This section searches 15 crystals that contain vanadium for a crystal with a bulk modulus of 316 GPa, allowing a deviation of 8 GPa. Calculations with SevenNet-l3i5 in SevenNet are carried out for one candidate after another. Values of the formation energy for the candidates are known from earlier calculations and are collected below.

| candidate | structure | formation energy (eV/atom) |
|---|---|---|
| VNi2Pd3Si3 | Amm2 | −0.545 |
| VCo2Ni2Si3 | Pm | −0.443 |
| VZn3 | Cu3Au type | −0.050 |
| HfTiVN3 | P-3m1 | −1.502 |
| V2SnC | P6_3/mmc | −0.377 |
| Ta5VN6 | P-62m | −1.185 |
| VTl2CS | P-6m2 | 0.196 |
| HfTiVN3 | P3m1 | −1.481 |
| Zr2VN3 | Immm | −1.411 |
| Ti2NbVGe8 | C222 | −0.344 |
| VFeNiGe | F-43m | −0.193 |
| VFeNi3Pd3 | P-4m2 | −0.098 |
| Ta2NbV2C5 | Immm | −0.483 |
| Nb3VCN3 | P3m1 | −0.789 |
| V6NiSn | Pm-3 | −0.062 |

Among crystals that contain vanadium, a higher formation energy has mostly gone with a lower bulk modulus in earlier results, and the search makes use of this.

The calculation for V6NiSn, the first candidate, gives 154 GPa. Since the result is below the target, a crystal with a lower formation energy is chosen next. This is Ta5VN6, whose formation energy is −1.185 eV/atom, and its result is 317 GPa. That result is within the tolerance, so this is the crystal that was sought.